Search over number of layers for a given ionisation energy of MoS2 (P6_3/mmc)

The runs below seek the number of layers at which MoS2 (P6_3/mmc) has an ionisation energy of 6.16 eV, within 0.03 eV. All of them were carried out with LDA in GPAW. Structural relaxation was done in a separate, earlier step with r2SCAN+D3(BJ), and the values here were computed on the resulting structures. Runs can be carried out at 1, 2, 3 and 5 layers and at no other settings.

The initial run is made at 3 layers and gives 5.64 eV. This is too low, and a single run does not show which way to move, so a second run is made at 2 layers, which gives 5.75 eV.

The last step went in the right direction but not far enough, so the next run is made further on, at 1 layer, and gives 6.16 eV. With this the search was complete, since the result is within the tolerance.